### Adjustment of strain along [001] under uniaxial stress to reach a target volume per atom in KNbS3 (Amm2)

For KNbS3 (Amm2), the strain along [001] under uniaxial stress is sought at which the volume per atom equals 22.092 Å³ within a tolerance of 0.010 Å³. The volume per atom is calculated with LDA using SIESTA. Calculations are available only at -3.6, -2.4, -1.2 and 0 %.

The first run, at −1.2 %, gives 22.175 Å³. So far the result is too high. It is known that stretching a crystal usually gives it more volume. The search therefore moves to −2.4 %, and the result there is 22.089 Å³.

This is within the tolerance of the target, and the search ends here. If interpolated between the runs, a value of exactly 22.092 Å³ is obtained at approximately −2.36 %.